Question: which of 14 crystals that contain boron reaches a net spin moment per atom of 0.27 μB, to within 0.05 μB? Candidates are run one after another with PBE in VASP. Here is the mean nearest-neighbour distance for each candidate, taken from earlier calculations.

```
candidate          mean nearest-neighbour distance (Å)
MgFeB4 (P6/mmm)                                 1.9533
MnB (Cmcm)                                      1.9875
Mn6Zn2BN (P4/mmm)                               2.0822
FeCoB2 (Pmn2_1)                                 1.9602
Gd3AlB (Pm-3m)                                  2.7311
MnCoB8 (P2/m)                                   1.7783
Al2CoB6 (R-3m)                                  1.9293
Sc3MnBC3 (Cm)                                   1.8937
MnCoNi2B4 (Pm)                                  1.9618
Fe2BSb (P2_1)                                   2.1709
FePtB (Fmmm)                                    2.2937
CeB5C (P4mm)                                    1.7846
MnCoB2 (P2_1/m)                                 1.9615
MnFe2CoB2 (Cm)                                  2.1295
```

Among crystals that contain boron, a larger mean nearest-neighbour distance has mostly gone with a larger net spin moment per atom in earlier results, and the search uses that as a guide.

1. A first calculation for Mn6Zn2BN gives a net spin moment per atom of 1.40 μB.
2. That is too high, so next comes a crystal with a smaller mean nearest-neighbour distance: MnCoB8, at 1.7783 Å. It gives 0.11 μB.
3. A linear estimate from the last two results points to a mean nearest-neighbour distance of about 1.8160 Å. The closest remaining candidate is CeB5C, at 1.7846 Å, and it gives 0.04 μB.
4. That went the wrong way: CeB5C is further from the target, which shows that the mean nearest-neighbour distance doesn't decide everything. We carry on. Since that is too low, we pick Sc3MnBC3, whose mean nearest-neighbour distance is larger at 1.8937 Å. Its result is 0.25 μB.

That matches the target of 0.27 μB, so the search ends here.